**Target volume per atom of MgSe (rock salt): scan over share of Se replaced by Te**

This search looked for the share of Se replaced by Te at which MgSe (rock salt) had a volume per atom of 23.785 Å³, within 0.300 Å³. All runs used PBEsol in the unnamed plane-wave code. Only the settings 0, 16.7, 66.7, 83.3 and 100 % were accessible to the calculations.

Starting at 16.7 %, the calculation returned 21.160 Å³. This came out too low, but one run alone did not show the direction, so a second run followed at 66.7 %, giving 23.902 Å³. This was within the tolerance, and the search ended there.